## Searching among crystals of space group I-4 for a chosen Debye temperature

Which of 14 crystals of space group I-4 has a Debye temperature of 192.35 K, to within 10.00 K? To find out, the Debye temperature is calculated for one candidate at a time with PBEsol in GPAW.

What we do know beforehand is the mean atomic mass of every candidate, as follows.

```
candidate   mean atomic mass (u)
Zn2GeSnAs4                 77.72
CaIn2Te4                  111.45
LiGa2AgSe4                 71.27
In4SeC2S                   74.29
Li2AlInTe4                 83.26
Be2GeSnP4                  41.66
Al4SbAs2P                  51.31
Ga4SeC2S                   51.74
SrMo2PbO8                  51.23
Cd4TeSeS2                  90.04
ZnCdSn2Sb4                112.78
AlPO4                      20.33
Al4SeC2S                   30.37
MgCdSi2As4                 61.57
```

Earlier results for crystals of space group I-4 show that those with a higher mean atomic mass mostly have a lower Debye temperature, which helps to guide the choice.

Beginning with Zn2GeSnAs4, we obtain a Debye temperature of 293.85 K. To bring the value down, the next choice has a higher mean atomic mass: Cd4TeSeS2, at 90.04 u, giving 191.86 K. This crystal is the one the search set out to find.